The thickness of a film with (10-10) faces at which CdTe (P3_121) reaches a given band gap

To find the thickness of a film with (10-10) faces at which CdTe (P3_121) has a band gap of 1.282 eV (within 0.007 eV), calculations were run with HSE06@PBE using GPAW. The crystal structures had been relaxed with PBEsol before these calculations were made. Within this data set, results can only be looked up at 5.2, 9.1, 13.1 and 17 Å.

A first run is made at 13.1 Å. It gives 1.226 eV. This is too low. With one run it is not yet clear which way to go, so a second run is made at 5.2 Å. It gives 1.326 eV. One of the runs at 5.2 Å and 13.1 Å is above the target and the other below, so 9.1 Å is tried next. It gives 1.282 eV. Since this falls within the tolerance, the search is complete.

The table below lists all of the runs described above, in the order in which they were made.

| thickness (Å) | band gap (eV) |
|---|---|
| 13.1 | 1.226 |
| 5.2 | 1.326 |
| 9.1 | 1.282 |